Candidates from 11 crystals of two elements are calculated one by one with HSEsol in VASP 6.6.1 until one has a band gap of 2.20 eV within 0.30 eV. Before the calculations, each structure was relaxed with PBEsol.

Known values of mean atomic mass for the candidates are given below.

```
candidate  structure  mean atomic mass (u)
MnTe       NiAs type                    91
FeSe       NiAs type                    67
CaF2            Pnma                    26
AuH         wurtzite                    99
SnO2        P4_2/nmc                    50
InAs       NiAs type                    95
AlN          WC type                    20
TiZn       CsCl type                    57
CO2           P6_222                    15
SiGe            P2_1                    50
NaBr       rock salt                    51
```

Previous results for crystals of two elements link a higher mean atomic mass mostly to a smaller band gap, and the choice is based on this. The search begins with TiZn, with a band gap of 0.00 eV. Since the result is too low, we turn to a lower mean atomic mass and take SnO2 (50 u). It gives 2.35 eV. This crystal matches the target of 2.20 eV within tolerance and is the one sought, found after two runs.